We search 9 crystals of space group Pm for a Debye temperature of 570.2 K, within 8.0 K. The calculations use PET-MAD-S 1.6 in UPET. One candidate is done at a time.

Below is the mean nearest-neighbour distance for each candidate, taken from earlier calculations.

| candidate | mean nearest-neighbour distance (Å) |
|---|---|
| Y2GaBP4 | 2.285 |
| Si5Sn7 | 2.546 |
| Al2In8SbAs3P6 | 2.538 |
| Ga8Sb2As3P3 | 2.423 |
| Al2Ga2SbAsP2 | 2.418 |
| TiTa2VC2 | 2.107 |
| Cd6TeSe3S2 | 2.610 |
| Al3GaSb4 | 2.670 |
| Si3GeSn2N8 | 1.801 |

The choice rests on earlier results for crystals of space group Pm. In these, the Debye temperature mostly falls as the mean nearest-neighbour distance rises.

The search begins with Al2In8SbAs3P6, whose Debye temperature is 276.1 K.

Too low. Next comes a crystal with a smaller mean nearest-neighbour distance, Si3GeSn2N8 (1.801 Å). Result: 566.6 K.

The tolerance is met, so this is the crystal we wanted.